We determine the pressure at which the density of ZnPb3S4 (R-3m) reaches 7.401 g/cm³ to within 0.010 g/cm³, using MACE-MPA-0+D3(BJ) calculations in MACE 0.3.16. The settings considered here are limited to 0, 0.5, 1 and 2 GPa.

Starting at 0 GPa, we obtain 7.283 g/cm³. The result to date is too low. It is established that pressure raises the density, so the search continues with 1 GPa, for which a value of 7.397 g/cm³ is obtained. The result agrees with 7.401 g/cm³ to within the tolerance, so the search ends here, after two runs in total.